Which of 11 crystals that contain chlorine has a band gap of 2.32 eV, within 0.20 eV? To answer this, the candidates are calculated one at a time with LDA in FLEUR. The crystal structures had been relaxed with PBEsol before these calculations.

For each candidate, the known mean atomic mass is listed below.

\begin{tabular}{lrr}
\hline
candidate & structure & mean atomic mass (u) \\
\hline
Cs2NaScCl6 & Fm-3m & 55 \\
Cs2SnPbBr3Cl3 & Cmmm & 94 \\
Cs2ScAgCl6 & P4/mmm & 63 \\
Au2BrCl & Amm2 & 127 \\
K2TeCl6 & Fm-3m & 46 \\
K4ClF3 & Pm-3m & 31 \\
BaClF & P4/nmm & 64 \\
Na4ClF3 & Pm-3m & 23 \\
Cs2NaYCl6 & Fm-3m & 59 \\
Cs2NaLaCl6 & Fm-3m & 64 \\
Na2CdCl4 & Pbam & 43 \\
\hline
\end{tabular}

The choice is guided by earlier results. For crystals that contain chlorine, those with a higher mean atomic mass mostly show a smaller band gap.

The first calculation is for Cs2ScAgCl6. Its band gap is 0.00 eV.

The result is too low. The next candidate is K4ClF3, with a lower mean atomic mass of 31 u. It gives 5.26 eV.

A straight line through the last two results puts the target at a mean atomic mass of about 49 u. Of the candidates left, K2TeCl6 comes nearest, at 46 u. It gives 2.33 eV.

That matches the target. No further crystal needs to be checked.